# Tuning the band gap of LaLuO3 (P2_1/m) by biaxial strain in the (001) plane

For LaLuO3 (P2_1/m), we look for the biaxial strain in the (001) plane that gives a band gap of 4.01 eV within 0.01 eV, using PBE calculations in SIESTA 5.4.2. Before these calculations, we relax the crystal structures with PBEsol. Runs are possible only at -1, 0, +1 and +2 %, and the search therefore stays within this set.

We start at 0 % and obtain 3.86 eV. We are below the target and do not yet know the direction, so we probe +1 %. The result is 3.95 eV.

A straight line through the last two runs reaches the target at about +1.7 %. The nearest available setting is +2 %, and it gives 4.01 eV. With this result inside the tolerance around the target of 4.01 eV, the search concludes after three runs.